I want the pressure at which CdTe (zinc blende) has a band gap of 0.709 eV, to within 0.020 eV. The runs are PBEsol calculations in VASP. My calculations are restricted to 0, 1.5, 3 and 4.5 GPa, so the answer has to come from those runs.

Run 1, at 0 GPa, gives 0.646 eV. My first run was at one end of the range of settings, and its value came out too low. That leaves only settings on one side, so I ran 3 GPa next. It gives 0.832 eV. Taking the last two points as a straight line puts the target at roughly 1.0 GPa, so I go to 1.5 GPa, the nearest setting. It gives 0.744 eV. Neither 0 GPa nor 1.5 GPa gets within the tolerance of the target, although 0.709 eV lies between their results and no setting lies between them. I record 1.5 GPa as closest, at 0.744 eV. By linear interpolation, 0.709 eV would be reached at about 1.0 GPa.